# Reaching a target density for Al2Ga3P5 (Cm) by varying the share of P replaced by As

We look for the share of P replaced by As that brings the density of Al2Ga3P5 (Cm) to 4.02 g/cm³, with a tolerance of 0.06 g/cm³. The calculations use LDA as implemented in VASP. The choice is restricted to the settings 0, 40, 60, 80 and 100 %, since runs are possible at these values only.

A first calculation at 80 % yields 4.53 g/cm³. The result lies above the target. To learn which way to go, we add a run at 60 %, which gives 4.30 g/cm³.

A linear estimate through the two most recent results points to about 36 %. At 40 %, the nearest setting available, we get 4.05 g/cm³. With the result inside the tolerance around the target of 4.02 g/cm³, the search is complete.

All runs mentioned above appear in the table below, arranged in the order in which they were performed.

<table>
<tr><th>share replaced (%)</th><th>density (g/cm³)</th></tr>
<tr><td>80</td><td>4.53</td></tr>
<tr><td>60</td><td>4.30</td></tr>
<tr><td>40</td><td>4.05</td></tr>
</table>